**Tuning the volume per atom of Si3N4 (P31c) by biaxial strain in the (10-10) plane**

The aim is to find the biaxial strain in the (10-10) plane at which Si3N4 (P31c) has a volume per atom of 10.90 Å³, to within 0.02 Å³. Calculations were carried out with PBE in VASP. The setting may take the values 0, +0.8, +1.6 and +2.4 % and no others.

Starting at 0 %, the calculation returns 10.68 Å³. The result up to this point is too low. Given that stretching a crystal usually gives it more volume, the setting +0.8 % is taken next, and it gives 10.79 Å³.

A linear estimate from the last two results places the target near +1.60 %, so the next run is made at +1.6 %, yielding 10.91 Å³. This agrees with the target of 10.90 Å³ within the tolerance, and the search ends after three runs.